The question is which biaxial strain in the (010) plane gives Ti3NbB4 (Pm) a mean nearest-neighbour distance of 2.089 Å, within 0.001 Å. Runs at several settings with PBE in VASP answer it. For reference, the available settings are -3.6, -2.4, -1.2 and 0 %, and no others.

Starting at 0 %, the calculation gives 2.093 Å.

A value that is too high calls for a change of setting, and stretching a crystal usually moves its atoms apart. The next choice is -1.2 %, with a result of 2.089 Å.

That is close enough to the target of 2.089 Å, and the search stops here.